The task is to find, among 15 single layers that contain sulfur, one with an effective electron mass within 0.030 mₑ of 0.145 mₑ. Each candidate requires a separate PBE calculation in GPAW. All calculations use structures previously relaxed with PBEsol.

Earlier calculations give the following values of band gap for the candidates.

| candidate | band gap (eV) |
|---|---|
| As2Te2S | 0.8 |
| Mo2Se3S | 1.6 |
| Mo3Se2S4 | 1.7 |
| As2S3 | 2.0 |
| Hf2SnS6 | 1.0 |
| Hg2Sb2Se5S | 0.7 |
| HgSbSeS2 | 1.1 |
| Sb2Te2S | 0.9 |
| HgSbS3 | 1.3 |
| HgSbSe2S | 0.8 |
| GaIn2Sb3S9 | 1.1 |
| Hf2SnS5O | 1.1 |
| Pb2SeSO6 | 3.5 |
| ZrPtSn2Se4S4 | 0.6 |
| Hf2SnS3O3 | 1.3 |

For single layers that contain sulfur, earlier results indicate that the effective electron mass is mostly larger where the band gap is larger. The search uses this as a guide.

Calculation begins with Mo3Se2S4, which gives 0.520 mₑ.

Too high. Next: As2Te2S, with a smaller band gap (0.8 eV). Result: 0.090 mₑ.

A linear estimate gives about 0.9 eV for the band gap required. Among the candidates not yet calculated, Sb2Te2S is closest at 0.9 eV. Its result is 0.124 mₑ.

This crystal is the one sought, and the search ends after three runs.